**Biaxial strain in the (100) plane as a route to a target density in AlGa2P3 (Cmc2_1)**

Calculations with PET-OMat-S in UPET are used to find the biaxial strain in the (100) plane at which AlGa2P3 (Cmc2_1) has a density of 3.372 g/cm³. A deviation of up to 0.008 g/cm³ is accepted. A run can be set up at 0, +0.8, +1.6 and +2.4 %, but not at any other setting.

A first run at 0 % gives 3.436 g/cm³. The current result is too high, and stretching a crystal usually lowers its density. The search therefore continues with +0.8 %, which gives 3.396 g/cm³. Drawing a straight line through the last two results puts the target near +1.28 %. The next run is at +1.6 %, the nearest setting available, and gives 3.355 g/cm³. Both +0.8 % and +1.6 % fall outside the tolerance, although the target of 3.372 g/cm³ lies between their results. They are neighbours, so no setting remains between them. The nearest result is that of +1.6 %, 3.355 g/cm³. A straight line through the two results meets the target near +1.27 %.